**Searching crystals that contain yttrium for one with the wanted minimum direct gap**

I looked for one of 8 crystals that contain yttrium with a minimum direct gap of 2.01 eV within 0.08 eV, calculating the candidates one by one with AM05 in VASP. The table below gives the volume per atom for each candidate, taken from earlier calculations.

| candidate | volume per atom (Å³) |
|---|---|
| Y2Ga3N5 (R-3m) | 11.3 |
| YV2InO8 (I-4) | 11.4 |
| YAlO3 (R-3c) | 10.1 |
| YTaO4 (P-4m2) | 11.3 |
| Y2Te2O (P-6m2) | 26.9 |
| YV2GaO8 (I-4) | 10.8 |
| Y3GaN4 (P-43m) | 16.1 |
| YV2AlO8 (I-4) | 10.5 |

For crystals that contain yttrium, previous results suggest that where the volume per atom is larger, the minimum direct gap is mostly smaller. I let that guide the search.

For YTaO4, the first candidate, the minimum direct gap came out as 2.80 eV.

That is too high, so the next candidate had a larger volume per atom: YV2InO8, at 11.4 Å³. It gave 2.00 eV.

This crystal fits the target, so no further candidates needed checking.